Choice of thickness of a film with (110) faces for a target density of states near the Fermi level in LiZn (CsCl type)

Task: find the thickness of a film with (110) faces that brings the density of states near the Fermi level of LiZn (CsCl type) to 0.40 states/eV per atom (tolerance 0.01 states/eV per atom). Method: PBE, program: CP2K. The geometries come from an earlier relaxation with PBEsol. Only the following settings are available for calculation: 4.3, 8.6, 12.9 and 17.2 Å.

At 4.3 Å, the first run yields 0.56 states/eV per atom. The first run used a setting at one end of the range, and its value was too high. Only settings on one side remain, so the next run uses 8.6 Å. It gives 0.47 states/eV per atom. The step was in the right direction but too small. At 12.9 Å, further along, the value is 0.40 states/eV per atom. The deviation from the target 0.40 states/eV per atom is within the tolerance. The search ends here.